This section looks for the biaxial strain in the (001) plane at which the strain normal to the plane of ZrHf2V (Imm2) comes to 1.230 % (to within 0.100 %). The calculations use PET-OMat-S in UPET 0.3.1. Runs are possible at -1, -0.5, +0.5 and +1 % and at no other settings.

We begin at −0.5 %, which gives 0.640 %. So far the result is too low. Given that a crystal that is stretched in a plane usually gets thinner across it, the setting on the side indicated is −1 %, and it yields 1.217 %. This is within the tolerance of the target, and the search is complete.